Target for this search: an electron affinity of 4.2 eV, within 0.1 eV, among 8 films that contain mercury. The candidates are calculated one by one with SCAN in VASP 6.6.1. Structural relaxation was carried out separately, with r2SCAN, before the present calculations.

The candidates and their band gap, as obtained in earlier calculations, are as follows.

| candidate | crystal structure | film | band gap (eV) |
|---|---|---|---|
| Cd2HgTe2S(010) | Imm2 | 4.5 Å | 1.59 |
| Cd2HgTeS2(11-20) | P3m1 | 4.3 Å | 1.96 |
| Cd2HgTe2Se(11-20) | P3m1 | 6.8 Å | 1.22 |
| CdHgS2(11-20) | R3m | 6.2 Å | 1.53 |
| Cd2HgS3(11-20) | P3m1 | 4.1 Å | 2.03 |
| Hg3TeS2(11-20) | P3m1 | 8.8 Å | 0.84 |
| HgSe(11-20) | wurtzite | 8.9 Å | 0.97 |
| ZnHgTeSe(11-20) | P3m1 | 10.8 Å | 0.99 |

Previous results for films that contain mercury point to an opposing tendency, namely that a larger band gap mostly accompanies a smaller electron affinity. This informs the choice.

Starting with ZnHgTeSe(11-20), the result was 4.5 eV. The value lies above the target. The next calculation was for Cd2HgTe2Se(11-20), which has a larger band gap (1.22 eV), and the result was 4.2 eV. The result matches the target of 4.2 eV, so this is the crystal that was looked for. The search took two runs.